Searching crystals of three elements for a given minimum direct gap

I have 11 crystals of three elements to choose from and want one with a minimum direct gap of 3.33 eV, within 0.10 eV. The minimum direct gap is calculated with r2SCAN in GPAW, candidate by candidate.

The table shows the formation energy of the candidates, taken from earlier calculations.

| candidate | structure | formation energy (eV/atom) |
|---|---|---|
| Na3ScF6 | Fm-3m | -3.39 |
| KIF4 | I4/mcm | -2.05 |
| Ag3BiS3 | R3c | -0.23 |
| TaNbN2 | Pc | -1.30 |
| ZrGeO4 | I4_1/a | -2.80 |
| Cs2PbSe3 | C2/m | -0.96 |
| Cs2CO3 | P6_3/mcm | -1.79 |
| Sn2TeS3 | C2 | -0.36 |
| Ca2SO | P4/mmm | -2.54 |
| YAgTe2 | P-42_1m | -1.11 |
| TaNbO5 | P2_1/m | -2.99 |

For crystals of three elements, earlier results suggest that the minimum direct gap is mostly smaller where the formation energy is higher. I let this guide the search.

My first calculation is for YAgTe2, and it gives 1.14 eV.

That is too low, so I turn to a crystal with a lower formation energy: Ca2SO, whose formation energy is -2.54 eV/atom. It gives 2.79 eV.

From the last two results, a straight line suggests a formation energy near -3.01 eV/atom. I take TaNbO5, the nearest of those left at -2.99 eV/atom, and obtain 3.35 eV.

With this crystal I have found the one with 3.33 eV, after three runs in all.